Target: a transverse speed of sound of 4.44 km/s, within 0.06 km/s. Candidates: 12 crystals that contain tantalum. Method: PET-OMAD-S in UPET 0.3.1, one candidate at a time. The following table gives the known volume per atom of the candidates. All values are from earlier calculations.

```
candidate    structure  volume per atom (Å³)
TaAl2W5          P-4m2                15.490
Ta2WMoN4          P3m1                10.280
Ta3VC2N2          P3m1                10.419
Ta2Pd5Ir5         P2/m                14.651
Ta4C3N           Pm-3m                10.822
Zr3Ta2C5          R-3m                11.900
Ta5MoN6           Pmm2                10.510
TaV4              C2/m                13.941
TiTaN2           P-6m2                10.080
TaNb3Ru4Sb4      P-43m                19.127
TaVN2             Imm2                 9.600
Ti3Ta2Nb2N7        R3m                 9.991
```

Among crystals that contain tantalum, a larger volume per atom mostly goes with a lower transverse speed of sound. Earlier results show this, and the search uses it. We start with Ta5MoN6. It gives 3.71 km/s. This falls short. The next candidate, TaVN2, has a smaller volume per atom of 9.600 Å³. Its result is 4.42 km/s. The search is complete. This is the crystal it was looking for.